Among 12 crystals of space group F-43m that contain oxygen, which one has a density of 4.733 g/cm³, within 0.200 g/cm³? Calculations with LDA in CP2K check one candidate at a time.

Known values of the mean atomic mass for all candidates:

```
candidate  mean atomic mass (u)
Ni4SiGeO8                 33.11
SiCO4                     17.35
MgSc4ZnO8                 28.39
SnSiO4                    35.13
SiGeO4                    27.45
GeCO4                     24.77
ZnIn4CdO8                 54.65
Mg4SiSnO8                 26.57
Zn8SeS6O                  50.65
TiSiO4                    23.32
ZrSiO4                    30.55
MgZnAl4O8                 23.26
```

Among crystals of space group F-43m that contain oxygen, earlier results link mean atomic mass and density. A higher mean atomic mass mostly means a higher density. We pick candidates on that basis.

We begin with ZrSiO4 and get 2.219 g/cm³.

This is too low, so we need a higher mean atomic mass. Zn8SeS6O has 50.65 u. Its result is 4.654 g/cm³.

This crystal fits. The search stops here.